### A target maximum zone-centre phonon frequency without LO shift among crystals of space group Imm2 that contain platinum

Which of 8 crystals of space group Imm2 that contain platinum has a maximum zone-centre phonon frequency without LO shift of 193.36 cm⁻¹, within 6.00 cm⁻¹, is determined by calculating the maximum zone-centre phonon frequency without LO shift for one candidate at a time with MACE-MPA-0 in MACE. The bulk modulus of each candidate is known from earlier calculations and is listed below.

| candidate | bulk modulus (GPa) |
|---|---|
| Al2CoPt2 | 178.7 |
| NiPtMo | 281.6 |
| EuZn2AlPt | 65.1 |
| NiPtRuSi6 | 154.0 |
| EuAlPtGe2 | 83.5 |
| CoPt | 238.8 |
| Al2CoPt | 191.9 |
| NbNiPt | 218.4 |

The choice is guided by earlier results for crystals of space group Imm2 that contain platinum, in which a higher bulk modulus mostly came with a lower maximum zone-centre phonon frequency without LO shift. The first candidate is EuAlPtGe2, with a calculated maximum zone-centre phonon frequency without LO shift of 300.14 cm⁻¹. A higher bulk modulus is sought because the last value is too high. The candidate Al2CoPt (191.9 GPa) is taken and gives 331.95 cm⁻¹. For Al2CoPt, the result departs from the target, against the expected tendency. This shows that more than the bulk modulus is involved. The search proceeds. As the last value lies above the target, NiPtMo, with a higher bulk modulus of 281.6 GPa, follows. It yields 193.08 cm⁻¹. This crystal is therefore the one sought, and the search ends after three runs.